## Lattice parameter c of W4Si3Ge5 (Imm2) as a function of pressure

The target is a lattice parameter c of 7.961 Å for W4Si3Ge5 (Imm2), to within 0.010 Å. The setting varied is pressure, and each run uses PET-OMAD-S in UPET. Of all possible settings, only 0, 5, 10 and 15 GPa are covered by calculations.

Starting at 5 GPa yields 7.990 Å.

At this point the value is too high. From physics, pressure usually shortens the lattice parameters, so 10 GPa comes next, with a result of 7.940 Å. No setting meets the target. Neighbouring settings 5 GPa and 10 GPa give results on either side of 7.961 Å, both outside the tolerance. Of the two, 10 GPa comes closest with 7.940 Å, and a linear interpolation places the target at about 7.9 GPa.